A search was made for the pressure at which the volume per atom of HgS (P3_221) equals 16.16 Å³ to within 0.50 Å³, using PBEsol as implemented in the unnamed plane-wave code. Only the settings -1, 0, 3, 15, 30, 50, 75 and 100 GPa can be examined, as the runs are restricted to these values.

The search begins at 100 GPa, where the value is 12.77 Å³. It is known that pressure lowers the volume per atom. As the result so far was too low, the search continued with 30 GPa, yielding 16.33 Å³. At 30 GPa, with 16.33 Å³, the target of 16.16 Å³ is met after two runs in total.